The share of P replaced by N at which BP (zinc blende) reaches a target transverse speed of sound

I looked for the share of P replaced by N at which the transverse speed of sound of BP (zinc blende) reaches 8.072 km/s, within 0.200 km/s, by calculating it with PET-OMAD-S in UPET 0.3.1. Only 0, 33.3, 66.7 and 100 % can be used as settings.

Starting at 100 %, I obtain 9.784 km/s.
First run: an extreme setting, and the value is too high. There is nothing further out in that direction, so the search moves the other way. 33.3 % gives 7.287 km/s.
Drawing a straight line through the two most recent results puts the target at roughly 54 %. The nearest setting I can use is 66.7 %. It gives 8.033 km/s.
That is close enough to the target of 8.072 km/s, and no further runs were needed.